Finding the pressure that gives Sc (hcp) the wanted density of states near the Fermi level

This entry tracks the search for the pressure that brings the density of states near the Fermi level of Sc (hcp) to 1.869 states/eV per atom, within 0.009 states/eV per atom, using PBE calculations in CP2K 2026.2. The available runs cover 0, 2, 4 and 6 GPa, and nothing in between or beyond.

The search begins at 2 GPa, with a result of 1.932 states/eV per atom. The target is lower than that, but one point isn't enough to know which way to go. A run at 0 GPa gives 2.002 states/eV per atom. Going by a straight line through the last two runs, the target should be at about 3.8 GPa. Running at the nearest setting, 4 GPa, gives 1.870 states/eV per atom. That is within the tolerance, so the search stops here.